This section searches for the biaxial strain in the (0001) plane at which ScZnGaO4 (R3m) has a density of 5.11 g/cm³, within 0.01 g/cm³. The runs use r2SCAN in the unnamed plane-wave code. The data set covers -0.75, 0, +0.75 and +1.5 % and no intermediate settings.

First, at 0 %: 5.14 g/cm³.

So far the result is too high, and stretching a crystal usually lowers its density. This points to +0.75 % as the next setting. It gives 5.10 g/cm³. That result is close enough to 5.11 g/cm³, and the search stops after two runs.